Calculations with VASP, using DD-RSH-CAM, are performed candidate by candidate in order to find which of 14 crystals that contain sulfur has a band gap of 2.59 eV, within 0.20 eV. Before these calculations, the structures were relaxed using r2SCAN+D3(BJ). Each candidate's mean atomic mass is known from the outset and appears in the table that follows.

```
candidate    structure  mean atomic mass (u)
Pt3SnS8          P-3m1                  80.0
PH2C8SF3           P-1                  14.5
H5C9SClO           P-1                  11.6
CS2               R-3c                  25.4
In4SeS3             P1                  79.3
BeS              P-3m1                  20.5
Bi4Te4SeS         P2/m                 145.7
GaInS2            C2/m                  62.2
In4Se3S             P1                  91.0
SnS2         CdI2 type                  60.9
H2C9S2N2Cl2        P-1                  16.1
WS2           P6_3/mmc                  82.7
InS               C2/m                  73.4
H3C3S           P2_1/c                  10.2
```

Which candidate to try is decided with reference to crystals that contain sulfur, for which earlier work shows that a higher mean atomic mass is mostly accompanied by a smaller band gap.

First in line is H5C9SClO, with a calculated band gap of 3.07 eV.

As the result exceeds the target, the next candidate should have a higher mean atomic mass. CS2, with 25.4 u, yields 5.24 eV.

That CS2 moves the result away from the target indicates that the mean atomic mass is only a partial guide. The search is continued. Being too high, the result points towards a higher mean atomic mass. The choice falls on In4Se3S (91.0 u), which gives 1.76 eV.

Joining the last two results by a straight line suggests a mean atomic mass near 75.4 u. Among those left, InS (73.4 u) is the nearest and gives 1.95 eV.

To raise the result, a candidate with a lower mean atomic mass is needed, and SnS2 (60.9 u) is calculated next, giving 2.68 eV.

The result agrees with the target of 2.59 eV to within the tolerance, so this crystal is the one required.